We search 11 crystals of space group R3m for a minimum optical phonon frequency of 45.87 cm⁻¹ within 4.00 cm⁻¹, running r2SCAN in the unnamed code for one candidate after another.

For each candidate, the mean nearest-neighbour distance is already known from previous calculations:

| candidate | mean nearest-neighbour distance (Å) |
|---|---|
| ZnAlAsS | 2.36 |
| YSc2AlN4 | 2.23 |
| Al4Sb3As | 2.59 |
| Zn3HgSeS3 | 2.39 |
| ZrNbMoC2 | 2.20 |
| In3BAs2P2 | 2.37 |
| LiYTe2 | 2.86 |
| Al7Sb2As2P3 | 2.45 |
| Ga3In2Sb5 | 2.70 |
| Hg5Te2Se3 | 2.71 |
| ZrSnO3 | 2.06 |

The choice of candidate follows a trend seen in earlier results for crystals of space group R3m: a larger mean nearest-neighbour distance mostly comes with a lower minimum optical phonon frequency. The search begins with Ga3In2Sb5, whose minimum optical phonon frequency is 28.82 cm⁻¹. Since the value is too low, we choose Al7Sb2As2P3, whose mean nearest-neighbour distance is smaller at 2.45 Å. The result is 39.57 cm⁻¹. A straight line through the last two results puts the target at a mean nearest-neighbour distance of about 2.30 Å. Of the remaining candidates, ZnAlAsS comes nearest (2.36 Å) and gives 74.43 cm⁻¹. Joining the last two results by a straight line gives a mean nearest-neighbour distance of about 2.43 Å. Zn3HgSeS3, with 2.39 Å, is nearest among those left and yields 44.09 cm⁻¹. This crystal meets the target of 45.87 cm⁻¹ within tolerance, so the search stops.